Which of 8 crystals that contain bismuth has a band gap of 1.10 eV, within 0.10 eV? We calculated the band gap with PBE0 in VASP 6.6.1, one candidate at a time. Structural relaxation had been carried out beforehand using r2SCAN. The candidates and their previously known mean atomic mass are as follows.

```json
[
  {"candidate": "LaAg2BiSe2O2 (P4mm)", "mean atomic mass (u)": 94.2},
  {"candidate": "LaFeBi2O6 (R3)", "mean atomic mass (u)": 70.9},
  {"candidate": "V2GaBiO8 (P-1)", "mean atomic mass (u)": 42.4},
  {"candidate": "V4AlGaBi2O16 (P1)", "mean atomic mass (u)": 40.6},
  {"candidate": "Rb3Bi (Fm-3m)", "mean atomic mass (u)": 116.3},
  {"candidate": "CuBiO2 (Immm)", "mean atomic mass (u)": 76.1},
  {"candidate": "KBiS2 (R-3m)", "mean atomic mass (u)": 78.0},
  {"candidate": "AlGaBiAs (I2_12_12_1)", "mean atomic mass (u)": 95.2}
]
```

The choice of candidates was guided by earlier results for crystals that contain bismuth, in which a higher mean atomic mass mostly goes with a smaller band gap.

1. For LaAg2BiSe2O2, the first candidate, the calculation yields 1.80 eV.
2. The value lies above the target. The next candidate, Rb3Bi, has a higher mean atomic mass of 116.3 u and gives 1.18 eV.

This crystal thus satisfies the target of 1.10 eV within the tolerance and is the one sought.